## Biaxial strain in the (001) plane as a control parameter for the volume per atom of Al4As3P (Pmm2)

This section describes a search for the biaxial strain in the (001) plane that brings the volume per atom of Al4As3P (Pmm2) to 22.645 Å³, with a tolerance of 0.020 Å³. All runs use PBEsol in GPAW 26.7.0. Only the settings 0, +0.75, +1.5 and +2.25 % are available for runs.

The first run is made at +2.25 % and gives 22.784 Å³. The value obtained so far is too high. Since stretching a crystal usually gives it more volume, the next run is made with +1.5 %, which gives 22.637 Å³. This result is accepted as within the tolerance, and the search is concluded. Interpolating between the calculated points, the setting for exactly 22.645 Å³ is estimated to be about +1.541 %.